## Screening crystals that contain titanium for a chosen mean nearest-neighbour distance

The question is which of 11 crystals that contain titanium has a mean nearest-neighbour distance of 2.17 Å within 0.03 Å. To answer it, we calculate the mean nearest-neighbour distance with MACE-MPA-0 in MACE 0.3.16, taking the candidates one by one.

The table below lists the mean atomic mass of every candidate, which is known in advance.

```
candidate    structure  mean atomic mass (u)
SrTiO3             R3c                 36.70
SrTiO3            I4/m                 36.70
MgTiCo6C2       P4/mmm                 44.98
TiGe              Cmcm                 60.25
CdTiO3             R-3                 41.65
TiAl2Ni        Heusler                 40.13
HfTiCN            R-3m                 63.09
Sr2TiTaO6        Fm-3m                 50.01
ZrHfTi2N4         Pmm2                 52.68
Ba3Ti4PbO12       I4mm                 50.13
TiNb3Ir8         P-4m2                155.36
```

Since earlier results for crystals that contain titanium mostly pair a higher mean atomic mass with a larger mean nearest-neighbour distance, we can use the mean atomic mass to steer the search among these candidates.

Our first choice is HfTiCN, for which we obtain 2.21 Å.

Since the result is too high, TiGe comes next. Its mean atomic mass of 60.25 u is lower. The calculation gives 2.57 Å.

The rule of thumb fails for TiGe, whose result lies further from the target, and this reminds us that the mean atomic mass is not the only influence. We carry on with the search. As the last result is too high, we pick SrTiO3 (I4/m), whose mean atomic mass of 36.70 u is lower, and find 1.95 Å.

A straight line through the last two results puts the target at a mean atomic mass of about 45.06 u. Of the crystals left, MgTiCo6C2 comes nearest, with 44.98 u, and it gives 2.02 Å.

A linear estimate from the last two results places the target near a mean atomic mass of 62.72 u. Among those left, ZrHfTi2N4 comes closest with 52.68 u, and the calculation gives 2.18 Å.

Since this is within the tolerance of the target, this crystal is the one we were looking for.